In this exercise, the mean nearest-neighbour distance of 11 crystals that contain selenium is calculated one candidate at a time, using PBEsol in VASP, until one comes within 0.0300 Å of 2.9423 Å. The table below lists the mean atomic mass of each candidate, which is already known.

```
candidate   structure  mean atomic mass (u)
CuSe             Cmcm                 71.26
GaCuSeS            Cc                 61.08
Sb4Te5Se           Cm                120.40
LaAuSe2          Pnnm                123.46
YbPbSe2          R-3m                134.55
Hf2Sn2SeS7         P1                 74.82
SbAs3Te5Se         Cm                106.35
Mg2Zn3Se4S        R3m                 59.27
Ba2SrSeO6         R-3                 53.72
Cd4Se3S         P-4m2                 89.83
BeSeO4            I-4                 25.33
```

Earlier results for crystals that contain selenium show that those with a higher mean atomic mass mostly have a larger mean nearest-neighbour distance, and we use this to guide the choice. The search begins with GaCuSeS, for which the result is 2.3026 Å. To bring the value up, we pick a crystal with a higher mean atomic mass: Sb4Te5Se, at 120.40 u. This gives 2.9612 Å. As this falls within the tolerance, the search ends with this crystal, after two runs in total.